**Selecting among crystals that contain sulfur by formation energy**

Calculations with PBE in VASP are used to find, among 14 crystals that contain sulfur, one whose formation energy is -1.34 eV/atom within 0.04 eV/atom. Candidates are taken one at a time. The mean atomic mass of each candidate is already known and is listed below.

| candidate | structure | mean atomic mass (u) |
|---|---|---|
| Pt2SeS | P-6m2 | 125 |
| Ca2CdCuS4 | P4/mmm | 48 |
| CuRh2S4 | spinel | 57 |
| HfAg2WS6 | R3 | 77 |
| Ga2Cu2Se3S | C2 | 67 |
| CsLiSO4 | P6_3 | 34 |
| CdHg3S4 | P3m1 | 105 |
| ZnCd3SeS3 | P3m1 | 72 |
| Al4TeSe2S | Cm | 53 |
| KAg2PS4 | I-42m | 52 |
| HfWS5 | I4mm | 75 |
| SiGeTeS3 | P1 | 54 |
| Mg3SeS2 | P-3m1 | 36 |
| ZnCrAlS4 | Imma | 39 |

In earlier results for crystals that contain sulfur, a higher formation energy was mostly found where the mean atomic mass was higher. This relation, limited to crystals that contain sulfur, is used to select candidates.

The first calculation, for CuRh2S4, yields -0.45 eV/atom.

Since the result exceeds the target, CsLiSO4 is chosen next for its lower mean atomic mass of 34 u. Its value is -1.92 eV/atom.

On a straight line through the two latest results, the target corresponds to a mean atomic mass of about 43 u. Among the remaining candidates ZnCrAlS4 is nearest, with 39 u. Its value is -0.89 eV/atom.

The value is too high. A crystal with a lower mean atomic mass is taken next, Mg3SeS2 (36 u), and gives -1.36 eV/atom.

The crystal sought has therefore been found, after four runs.